At which biaxial strain in the (100) plane does the strain normal to the plane of TiO2 (Pbcn) reach -0.96 %, within 0.20 %? Calculations with Buckingham in LAMMPS 22 Jul 2025 answer this. The choice of setting is limited to -1.5, -0.75, +0.75 and +1.5 %.

The calculation at -1.5 % comes first. It gives 1.87 %.

The current value is too high. Physics tells us that a crystal that is stretched in a plane usually gets thinner across it. This points to +0.75 %, which gives -0.95 %.

This meets the target -0.96 %. No further runs are needed.